# Screening crystals that contain bismuth for a chosen shear modulus

Which of 13 crystals that contain bismuth has a shear modulus of 29.06 GPa, within 2.00 GPa? I calculated the shear modulus with SevenNet-0+D3(BJ) in SevenNet, one candidate at a time.

I start from the mean nearest-neighbour distances obtained in earlier calculations, which the table below gives for each candidate.

| candidate | mean nearest-neighbour distance (Å) |
|---|---|
| Na2Sr6BiSbO12 (R-3) | 2.218 |
| BiSbTeSe2 (R-3m) | 2.898 |
| Bi3SbTe4S2 (Cm) | 2.920 |
| Bi2Sb2Te5Se (C2/m) | 3.027 |
| BiSbTe2Se (R3m) | 2.980 |
| GaTlBi2O6 (P-6m2) | 2.135 |
| LiBiO3 (R-3c) | 1.950 |
| Bi4Sb4Te5SeS6 (Pm) | 2.814 |
| Al4BiSb3 (P-4m2) | 2.675 |
| NaSn2BiO6 (P4/mmm) | 2.180 |
| In2BiSbTe6 (R3m) | 3.001 |
| NaHf2BiO6 (P4/mmm) | 2.198 |
| Cs4TaBiF12 (P-3m1) | 2.296 |

I relied on a trend seen in earlier results for crystals that contain bismuth: where the mean nearest-neighbour distance is larger, the shear modulus mostly falls.

I started with Bi2Sb2Te5Se, which gives 11.46 GPa. Too low, so I looked for a smaller mean nearest-neighbour distance and took Al4BiSb3 (2.675 Å). The result is 16.40 GPa. That is too low, so I turned next to a crystal with a smaller mean nearest-neighbour distance: Cs4TaBiF12, whose mean nearest-neighbour distance is 2.296 Å. It gives 5.42 GPa. The result for Cs4TaBiF12 moved away from the target, against the rule of thumb, so the mean nearest-neighbour distance is not all that counts. I continue the search. Since the result is too low, the next candidate has a smaller mean nearest-neighbour distance. I chose LiBiO3 (1.950 Å), which gives 51.61 GPa. The linear estimate from the last two results is a mean nearest-neighbour distance of about 2.119 Å. Among the remaining crystals, GaTlBi2O6 with 2.135 Å is nearest, and its result is 29.99 GPa. So this is the crystal that the search was meant to find, reached after five runs.